In this example we wanted to know at which pressure the lattice parameter a of TaWTe2Se2 (P-6m2) reached 3.43 Å, within 0.01 Å. We answered this with rev-vdW-DF2 calculations in VASP. We could only run calculations at 0, 2, 4 and 6 GPa, so we limited the search to these settings.

We began with a run at 0 GPa, which gave 3.49 Å. We were too high at this stage. Since pressure usually shortens the lattice parameters, we moved to 2 GPa, on the side that should correct this. That run gave 3.46 Å. We drew a straight line through the last two results. It crossed the target at about 4.0 GPa, so we ran the nearest available setting, 4 GPa, and got 3.43 Å. This was within the tolerance, so the search stopped here.

The runs described so far are gathered in the following table, in the order in which they were done.

| pressure (GPa) | a (Å) |
|---|---|
| 0 | 3.49 |
| 2 | 3.46 |
| 4 | 3.43 |